## A hunt through crystals that contain tin for a given band gap

Which of 9 crystals that contain tin has a band gap of 1.102 eV, within 0.040 eV? We calculate the band gap of one candidate at a time with PBE in ABINIT. All calculations start from crystal structures that LDA has already relaxed.

The mean atomic mass of every candidate is already known, as the table below lists.

| candidate | structure | mean atomic mass (u) |
|---|---|---|
| Ge3Sn | P-6m2 | 84.15 |
| SnPbBi2 | P-6m2 | 185.97 |
| Cu3Sn | P-6m2 | 77.34 |
| SnO2 | P4_2/nmc | 50.24 |
| SnO2 | fluorite | 50.24 |
| SnPbTeSe | P3m1 | 133.12 |
| Sn2SeS | P4/mmm | 87.11 |
| RbKSn2O3 | R-3m | 58.57 |
| Sr2HfSnO6 | P4/mmm | 56.84 |

Earlier data on crystals that contain tin suggest that the mean atomic mass and the band gap move apart: a higher mean atomic mass mostly comes with a smaller band gap. The choice of candidates follows this.

First up is RbKSn2O3, yielding 0.915 eV. Since the value lies below the target, we choose SnO2 (P4_2/nmc) for its lower mean atomic mass, 50.24 u. Its result is 1.121 eV. That matches the target of 1.102 eV, and the search ends after two runs.